Search over biaxial strain in the plane normal to [001] for a given volume per atom of ScAl3 (Cu3Au type)

For ScAl3 (Cu3Au type), the biaxial strain in the plane normal to [001] is sought at which the volume per atom equals 15.81 Å³ within 0.09 Å³. The search uses PBEsol as implemented in the unnamed plane-wave code. The available runs are restricted to -4.14, 0, +0.56, +2.23 and +2.84 %.

At 0 %, the starting point, the result is 16.87 Å³.

The value so far is too high. Since stretching a crystal usually gives it more volume, the next setting lies on the side this indicates, and -4.14 % gives 15.81 Å³.

This is within tolerance of the target, so the search ends here.